## Search for a chosen formation energy among crystals of space group R32

Calculations with r2SCAN in VASP search 11 crystals of space group R32 for a formation energy of −3.58 eV/atom, within 0.10 eV/atom. One candidate is calculated at a time. Earlier calculations give the volume per atom of each candidate. The table below lists them.

\begin{tabular}{lr}
\hline
candidate & volume per atom (Å³) \\
\hline
GaInO3 & 11.218 \\
Mo3P2C & 13.111 \\
Sc2TiPbO6 & 12.818 \\
Ta5Mo3 & 17.480 \\
LuAlO3 & 11.016 \\
CsBe2BO3F2 & 13.625 \\
Ta2MoN3 & 10.592 \\
KBe2BH2O3 & 11.106 \\
HfFe2PbO6 & 11.663 \\
ScAlO3 & 10.100 \\
W5Mo3 & 16.104 \\
\hline
\end{tabular}

Among crystals of space group R32, a larger volume per atom mostly goes with a higher formation energy, according to earlier results. The search made use of this.

Mo3P2C is calculated first. Its formation energy comes out as −0.35 eV/atom. The value is too high. The search moves to a smaller volume per atom. ScAlO3, with 10.100 Å³, gives −3.53 eV/atom. This crystal is the one sought. The search needed two runs in total.